A search was made among 11 crystals that contain lutetium for a maximum zone-centre phonon frequency without LO shift of 305.7 cm⁻¹, within 30.0 cm⁻¹, with each candidate calculated in turn using SevenNet-0 in SevenNet. Previously calculated values of the mean nearest-neighbour distance for the candidates were as follows.

```
candidate,structure,mean nearest-neighbour distance (Å)
Lu3InS4,Pm-3m,2.7356
Lu2Ga2SbAsP2,Pmm2,2.5326
LaLuSi2O7,C2,1.7604
LuScTe2,R-3m,2.9571
LuYSi2O7,C2,1.7511
La2LuAlO6,Pm,2.0335
LuMnAg2O4,C2/m,2.0598
LuSc3Al2Ga2O12,R3,1.9580
LuMgScO4,I4mm,1.9377
LuScTa2O8,P2,1.9773
LaLuTi2O6,I-42m,2.0852
```

The choice of candidates was guided by earlier results for crystals that contain lutetium, in which the maximum zone-centre phonon frequency without LO shift was mostly lower where the mean nearest-neighbour distance was larger.

1. LuMnAg2O4 was calculated first, and its maximum zone-centre phonon frequency without LO shift was found to be 564.7 cm⁻¹.
2. The value lay above the target, so the search moved to a larger mean nearest-neighbour distance. For Lu2Ga2SbAsP2, with 2.5326 Å, the calculation gave 313.3 cm⁻¹.

The search concluded with Lu2Ga2SbAsP2, whose value of 313.3 cm⁻¹ met the target.